### Selecting among films with (10-10) faces by electron affinity

This section searches 16 films with (10-10) faces for an electron affinity of 4.16 eV, with a tolerance of 0.10 eV. The calculations use HSE06 in VASP 6.6.1 and proceed candidate by candidate. The structures used here come from an earlier relaxation with PBEsol.

Previous calculations supply the band gap for all candidates. They are listed below.

| candidate | crystal structure | film | band gap (eV) |
|---|---|---|---|
| Pb6SeS5(10-10) | P-3m1 | 7.3 Å | 1.504 |
| Na3Bi(10-10) | P6_3/mmc | 4.7 Å | 0.600 |
| Sc2GaInO6(10-10) | P-3m1 | 8.7 Å | 3.448 |
| Cd3TeSe2(10-10) | – | 11 Å, Te at the surface | 1.575 |
| ZnBe3Cd2Te3Se3(10-10) | P31m | 18.3 Å | 2.532 |
| Zn3TeS2(10-10) | – | 10 Å, Te at the surface | 1.772 |
| Zn2TeSe(10-10) | – | 7 Å, Se at the surface | 2.868 |
| HgSe(10-10) | wurtzite | 15.1 Å | 0.767 |
| CdSe(10-10) | wurtzite | 7.5 Å | 2.231 |
| Sn3N4(10-10) | P6_3/m | 7.6 Å | 0.417 |
| Li3P(10-10) | P6_3/mmc | 10.9 Å | 0.873 |
| ZnTe(10-10) | – | 11 Å, Te at the surface | 2.578 |
| BN(10-10) | wurtzite | 11.0 Å | 5.248 |
| Sn2PbSe2S(10-10) | P-3m1 | 14.5 Å | 0.553 |
| AlAs(10-10) | – | 14 Å, As at the surface | 2.147 |
| SiGe5C6(10-10) | P31m | 14.3 Å | 0.698 |

Among films with (10-10) faces, a larger band gap has in earlier results mostly gone together with a smaller electron affinity. The search draws on this tendency.

The first candidate is Na3Bi(10-10). Its electron affinity comes out as 2.41 eV. Too low a result points to a crystal with a smaller band gap. The choice is Sn3N4(10-10), with 0.417 eV. It yields 6.01 eV. Too high a result points to a crystal with a larger band gap. The choice is Sn2PbSe2S(10-10), with 0.553 eV. It yields 4.06 eV. With this result the target is met within the tolerance. This crystal is the answer, and the search took three runs.